# Looking through crystals of space group Pmmm for a given Young's modulus

Among 13 crystals of space group Pmmm, which one reaches a Young's modulus of 419.0 GPa within 10.0 GPa? The Young's modulus is calculated for a single candidate at a time, using PET-OMat-S in UPET 0.3.1.

The following table summarises what earlier calculations tell us about the mean nearest-neighbour distance of each candidate.

| candidate | mean nearest-neighbour distance (Å) |
|---|---|
| K3NaH4 | 2.68 |
| CoNiCuPt | 2.59 |
| MnFeNiPd | 2.62 |
| Ta3VSi4 | 2.57 |
| TiTaSi2 | 2.60 |
| La2Sn5Pb | 3.39 |
| TiNbSi2 | 2.60 |
| FeCoPdRh | 2.64 |
| TiTa2VC4 | 2.18 |
| Cr3FeC4 | 2.02 |
| TiVSi2 | 2.55 |
| Ti4TaNb2Al9 | 2.83 |
| AlCo2Ni | 2.47 |

Earlier results for crystals of space group Pmmm show that those with a larger mean nearest-neighbour distance mostly have a lower Young's modulus, and we use this to guide the choice.

1. For the first candidate, TiNbSi2, the calculation gives 167.2 GPa.
2. That is too low, so next comes a crystal with a smaller mean nearest-neighbour distance: Cr3FeC4, whose mean nearest-neighbour distance is 2.02 Å. It gives 419.9 GPa.

With this result inside the tolerance, the search has found its crystal after two runs.